At what thickness of a film with (001) faces does the net spin moment per atom of Ni2Pt (Immm) reach 0.568 μB, within 0.001 μB? Calculations with PBEsol in VASP answer this. We may pick from 3.9, 7.7, 11.6 and 15.5 Å. No other setting can be run.

The search begins at 7.7 Å, with a result of 0.591 μB. Above target. To learn which way to move, a second run is made at 3.9 Å. It gives 0.681 μB. The result moved away from the target. Next is 11.6 Å, on the other side. It gives 0.570 μB. That step went the right way, but not far enough. So 15.5 Å, further on, comes next. It gives 0.568 μB. This is within the tolerance. The search ends.